We look for the strain along [0001] under uniaxial stress at which TiWN (P3m1) has a uniaxial stress of 4.5 GPa, within 0.9 GPa. The runs use PET-OMAD-S in UPET 0.3.1. The available settings are -3, -1.5, +1.5 and +3 %. No other settings can be run.

First run: −3 %, giving −9.4 GPa. So far the result is too low. We know that more stretching needs more tensile stress. This points to −1.5 %, which gives −4.6 GPa. The linear estimate is about +1.3 %. We use +1.5 %, the nearest setting, and obtain 3.9 GPa. That is close enough to 4.5 GPa. The search stops after three runs.

The following table gives every run in sequence.

| strain (%) | uniaxial stress (GPa) |
|---|---|
| −3 | −9.4 |
| −1.5 | −4.6 |
| 1.5 | 3.9 |